What biaxial strain in the (110) plane gives Ti2N (rutile) a maximum zone-centre phonon frequency without LO shift of 726.08 cm⁻¹, within 4.00 cm⁻¹? r2SCAN calculations in the unnamed plane-wave code provide the answer. The choice is limited to -3, -2, -1 and 0 %, since runs are possible only there.

Starting at 0 %, the value is 642.71 cm⁻¹. Too low at the end of the range: the first run leaves only one side to search. Running -2 % next gives 694.81 cm⁻¹. A straight line through the last two runs reaches the target at about -3.2 %. The nearest available setting, -3 %, gives 726.64 cm⁻¹. This meets the target of 726.08 cm⁻¹ within the tolerance after three runs.